The aim was to find the strain along [11-20] under uniaxial stress at which the volume per atom of GaIn3Se4 (P3m1) reached 28.45 Å³, within 0.02 Å³. Calculations with rev-vdW-DF2 in VASP were used to answer this. The set of settings at which runs could be made was restricted to -2.4, -1.6, -0.8 and 0 %.

At 0 %, the first run gave 28.60 Å³. The current value was too high, and stretching a crystal usually gives it more volume. Accordingly, −1.6 % was chosen as the next setting. Its run gave 28.37 Å³. The last two runs, joined by a straight line, pointed to about −1.04 %. At −0.8 %, the closest available setting, the result was 28.49 Å³. The target of 28.45 Å³ fell between the results of −1.6 % and −0.8 %, two neighbouring settings, and neither result was within the tolerance. The search therefore ended without a match. Of the two, −0.8 % came closest, with 28.49 Å³. Interpolating linearly between the two results gave an estimate of about −1.07 % for the target.